**Worked solution: matching the minimum direct gap of Mg2PBr (P-6m2) by choice of shear strain between [1-100] and [11-20]**

Here I determine the shear strain between [1-100] and [11-20] at which Mg2PBr (P-6m2) reaches a minimum direct gap of 2.803 eV, within 0.004 eV, by calculation with GLLB-SC in GPAW 26.7.0. The structures used here had already been relaxed with PBEsol. The settings available to me are 0, +1.5, +3 and +4.5 %, and nothing in between.

My first calculation is at 0 %, and the result is 2.888 eV. Starting from the extreme setting gave a value that is too high, so I move inward to +1.5 %. The result is 2.866 eV. A linear estimate from the last two runs puts the target at about +5.8 %. I use the nearest setting, +4.5 %, and obtain 2.803 eV. That is close enough to the target of 2.803 eV, and I stop.